Using PBEsol in VASP 6.6.1, runs at several settings of biaxial strain in the (001) plane are made until the volume per atom of Hf2Ag (I4/mmm) lies within 0.030 Å³ of 20.028 Å³. At settings other than -1.5, 0, +1.5 and +3 %, no runs are possible.

At 0 %, the first run gives 19.830 Å³. Next step: +1.5 %, chosen because the value is too low and stretching a crystal usually gives it more volume. This run gives 20.028 Å³. That result is close enough to the target of 20.028 Å³, and the search stops after two runs.